**The mean nearest-neighbour distance of crystals that contain tin and the choice of a candidate**

Calculations with MACE-MPA-0 in MACE 0.3.16 are made for one candidate after another, to find which of 10 crystals that contain tin has a mean nearest-neighbour distance of 2.179 Å within 0.040 Å. The following table lists the mean atomic mass of each candidate, which is already known.

| candidate | mean atomic mass (u) |
|---|---|
| ZrTiSn2O6 (Fm-3m) | 47 |
| SnSiO4 (P2) | 35 |
| Li8SnO6 (R-3) | 18 |
| V2CoNi3Sn2 (Pn-3m) | 72 |
| PtSn2 (fluorite) | 144 |
| TiSnO4 (Pmma) | 38 |
| AuPdSn8 (C222) | 125 |
| CdGe2SnO7 (C2) | 44 |
| MnSnSbN (P3m1) | 77 |
| CdAuSn8 (C222) | 126 |

For crystals that contain tin, previous results indicate that the mean nearest-neighbour distance is mostly larger where the mean atomic mass is higher. Candidates are chosen accordingly.

1. Starting with CdAuSn8, the result is 2.934 Å.
2. The value lies above the target. The next candidate has a lower mean atomic mass: ZrTiSn2O6, at 47 u, which gives 2.159 Å.

The crystal therefore meets the requirement, and the search stops after two runs.